Among 13 crystals that contain lithium, one is sought whose transverse speed of sound is 2.484 km/s within 0.100 km/s. Calculations with PET-OMat-S in UPET are run on one candidate after another. From earlier calculations, we already know the volume per atom of every candidate. The table lists them.

```
candidate      structure  volume per atom (Å³)
Li3CoF6              R-3                 10.25
LiLaNi             P-62m                 20.42
Li2S        antifluorite                 15.41
Li2CuSn            F-43m                 15.58
LiTaO3               R3c                 10.83
BaCaLi2Sb2         P-3m1                 28.22
LiAl2Ir          Heusler                 13.75
LiCu2H6             P321                  7.09
Li2CuPb            F-43m                 16.79
Li4MoO4             I4/m                 10.63
Li18Si3Pb5          P3m1                 18.15
Li6VPO8               Pm                 10.42
Li3TiAl2O6          C2/m                  8.78
```

Among crystals that contain lithium, a larger volume per atom has mostly gone with a lower transverse speed of sound in earlier results. That guides the choice here.

The search opens with LiLaNi, whose transverse speed of sound is 1.812 km/s. The value falls short, so we pick Li2CuPb, with a smaller volume per atom of 16.79 Å³. Its result is 1.858 km/s. The last result sits below the target. Next comes LiAl2Ir, with its smaller volume per atom of 13.75 Å³, and it gives 2.819 km/s. Drawing a straight line through the last two results, the target should lie near a volume per atom of 14.81 Å³. The closest remaining candidate is Li2S (15.41 Å³), which gave 4.452 km/s. With Li2S the result moved further from the target, so the volume per atom is only a rough guide. We continue. Since the result is too high, we turn to Li2CuSn, which has a larger volume per atom (15.58 Å³). It gives 2.489 km/s. Found it after five runs. The search ends.